# Screening of crystals of space group Pm that contain germanium for a target density

The search covers 11 crystals of space group Pm that contain germanium, with the aim of finding a density of 9.521 g/cm³ (tolerance 0.300 g/cm³). Candidates were calculated one after another with PBEsol in Quantum ESPRESSO.

Known values of the mean atomic mass for the candidates are as follows.

```
candidate,mean atomic mass (u)
CdGeS2,62
W2Mo2Si5Ge3,76
NbV3Si3Ge,50
CdGeH2O4,31
Ni3IrSi2Ge2,71
PdPt3Si2Ge2,112
SiGe5N8,36
ZnAl2GeN4,31
Ni3Pt3SiGe2,104
NiPd2PtSi2Ge2,84
Ni4Si3Ge,49
```

For crystals of space group Pm that contain germanium, earlier results indicate that the density tends to be higher when the mean atomic mass is higher. This was used to select the next candidate.

First, SiGe5N8 was calculated. The result is 4.954 g/cm³. Since the value falls short of the target, NiPd2PtSi2Ge2 was taken next because of its higher mean atomic mass of 84 u. The result is 9.496 g/cm³. This crystal is the one sought, and the search ends after two runs.